At which share of Zn replaced by Hg does the lattice parameter a of MgZn3Te4 (I-42m) reach 6.3038 Å, within 0.0300 Å? This was determined by PBEsol calculations in GPAW 26.7.0. Calculations are available only at 0, 33.3, 66.7 and 100 %.

At 33.3 %, the initial calculation yields 6.2208 Å. The result lies too low, and one run alone does not indicate the direction of change. A second calculation at 0 % yields 6.1564 Å. The last two runs, joined by a straight line, point to approximately 76 %. At 66.7 %, the closest available setting, the value is 6.3623 Å. Between the adjacent settings 33.3 % and 66.7 %, the results bracket the target of 6.3038 Å, yet both lie outside the tolerance. The best available choice is therefore 66.7 %, which gives 6.3623 Å. By linear interpolation, the target corresponds to about 53 %.